## The biaxial strain in the (0001) plane at which ZrTiInN (P-6m2) reaches a target volume per atom

The question here is which biaxial strain in the (0001) plane sets the volume per atom of ZrTiInN (P-6m2) to 16.11 Å³, within 0.02 Å³, and we answer it with PBE calculations in the unnamed code. Only the settings -2.25, -1.5, -0.75 and 0 % are open to calculation.

The first run, at -2.25 %, gives 15.64 Å³. The current result is too low. It is known that stretching a crystal usually gives it more volume. The search accordingly steps to -1.5 %, where the value becomes 15.80 Å³. A straight line through the two latest results crosses the target near -0.05 %. We therefore calculate at 0 %, the nearest setting, and get 16.10 Å³. This lies within the tolerance of the target, so the search ends.